### A search of crystals of space group R-3 for a given lattice parameter a

We look for a lattice parameter a of 5.311 Å, within 0.020 Å, among 9 crystals of space group R-3. Each candidate gets its own TM calculation in VASP. The following table gives the mean atomic mass, known in advance, for all candidates:

| candidate | mean atomic mass (u) |
|---|---|
| CaPbO3 | 59 |
| CaSnO3 | 41 |
| Ni5AuSn6 | 100 |
| La2MgHfO6 | 58 |
| La2MgSiO6 | 43 |
| La2MgTiO6 | 45 |
| La2MgGeO6 | 47 |
| CaGeO3 | 32 |
| KTaO3 | 54 |

Earlier results for crystals of space group R-3 show that a higher mean atomic mass mostly goes with a larger lattice parameter a. This guides the choice among these candidates.

First comes CaPbO3. The calculated lattice parameter a is 5.746 Å. The result is above the target, so we pick a crystal with a lower mean atomic mass. This is CaSnO3, with 41 u. It yields 5.539 Å. Too high. Next comes CaGeO3, whose mean atomic mass is lower at 32 u. Its result is 5.180 Å. The range from 32 u to 41 u is where the wanted mean atomic mass should lie. That range follows from the results so far and the rule that guided the search. It contains no untried candidate. The closest result was 5.180 Å, for CaGeO3. The search ends here without a match.